## Finding the strain along [1-100] under uniaxial stress at which GaAlAs2 (R3m) has the desired maximum zone-centre phonon frequency without LO shift

The aim is to find the strain along [1-100] under uniaxial stress at which the maximum zone-centre phonon frequency without LO shift of GaAlAs2 (R3m) comes to 328.95 cm⁻¹, within 0.80 cm⁻¹. Calculations with GFN1-xTB in tblite are used for this. The available settings are limited to -3, -1.5, 0, +1.5 and +3 %, and no runs can be made at other values.

Starting at +1.5 %, the result is 321.15 cm⁻¹. As the value is below the target and one run cannot show the direction, the next run is at -1.5 %. The result is 328.77 cm⁻¹. Since this is within the tolerance, the search is closed, having taken two runs in total.